## A screen of point defects in crystals that contain germanium by substitution energy

Among 9 point defects in crystals that contain germanium, one was sought with a substitution energy of 3.4 eV, within 0.2 eV. The SevenNet-l3i5 calculations, run in SevenNet 0.13.0, took one candidate at a time. Earlier calculations had already given the change in volume per atom of each candidate, as listed below.

```
candidate,crystal structure,defect,change in volume (%)
WSiGe,C2/m,"Sb-doped, cell of 36 atoms",1.409
MgZnGe2O6,R3,"Li-doped, cell of 40 atoms",0.378
GeC,P3m1,"N-doped, cell of 40 atoms",0.176
ZnGeAs2,I-42d,"Al-doped, cell of 32 atoms",0.327
Si4GeC3,P-43m,"Sb-doped, cell of 32 atoms",8.125
GeSn3O8,Immm,"P-doped, cell of 24 atoms",6.561
ZnGeN2,R3m,"Si-doped, −0.8% biaxial strain in the (0001) plane, cell of 28 atoms",2.979
PtGe,Pnma,"Ga-doped, cell of 32 atoms",-0.119
W3Si4Ge2,C2/m,"Sb-doped, cell of 27 atoms",2.389
```

For point defects in crystals that contain germanium, earlier results suggested that a larger change in volume per atom usually meant a higher substitution energy, so the search followed that lead.

P-doped GeSn3O8 was calculated first. Its substitution energy came to 5.1 eV.

Too high, and the search moved to a smaller change in volume per atom, choosing Si-doped ZnGeN2 (2.979 %), which gave 3.5 eV.

The match was close enough to 3.4 eV, and the search among the crystals ended with this one.